### Screening crystals of four elements by formation energy

Among 16 crystals of four elements, the aim was to find one whose formation energy is -0.978 eV/atom, give or take 0.080 eV/atom. Each candidate was calculated in turn with PBEsol, using Quantum ESPRESSO. For each candidate, the volume per atom is known from earlier work, and I've listed it below.

```
candidate    structure  volume per atom (Å³)
NaTiBrN            R3m                 15.81
Sr2GePbO6        Fm-3m                 12.87
YScGa2N4          R-3m                 11.03
Co2Pt2Si3Ge         Pm                 13.32
Rb2KAuO         P4/mmm                 31.03
ZnHg2PbTe4         R3m                 35.34
AlGaSbP           Pmm2                 24.22
AlGa3P3N          Pmm2                 17.39
Hf2CoNiSi2         R3m                 15.65
AlGa2InSb4         R3m                 30.18
YScGaN3           Cmmm                 11.91
HfTi3ZnAu           Cm                 16.96
NiPtRhRu          Pmmm                 13.16
Ba3HfTiO7         I4mm                 14.89
BaCaRuO4          I4mm                 13.58
NaSbTeSe           R3m                 28.04
```

For crystals of four elements, previous results suggest that where the volume per atom is larger, the formation energy is mostly higher too. I let that guide the search.

I started with NiPtRhRu, which came out at 0.085 eV/atom. Too high, so I moved to a crystal with a smaller volume per atom, namely YScGa2N4 (11.03 Å³), which gave -1.001 eV/atom. So this is the crystal in question, and the search ended after two runs.